Finding the biaxial strain in the (0001) plane that gives Ir (hcp) a chosen volume per atom

The question is which biaxial strain in the (0001) plane brings the volume per atom of Ir (hcp) to 13.69 Å³, within 0.04 Å³. Runs with PBEsol in Quantum ESPRESSO are used to find it. The calculations are available only at the following settings: -3, -2, -1 and 0 %.

A first calculation is made at 0 %. It yields 14.11 Å³. The value obtained so far was too high. It is known that stretching a crystal usually gives it more volume. The next run therefore used -1 %, on the side this points to. It gave 13.95 Å³. A linear estimate from the last two results points to about -2.6 %. The run at -3 %, the closest available setting, gives 13.61 Å³. The runs at -3 % and -1 % enclose the target. The intermediate setting -2 % gives 13.79 Å³. No available setting gives a result within the tolerance. The target of 13.69 Å³ is bracketed by the neighbouring settings -3 % and -2 %. Of these, -3 % comes closest, with 13.61 Å³. A straight line through the two results meets the target at roughly -2.6 %.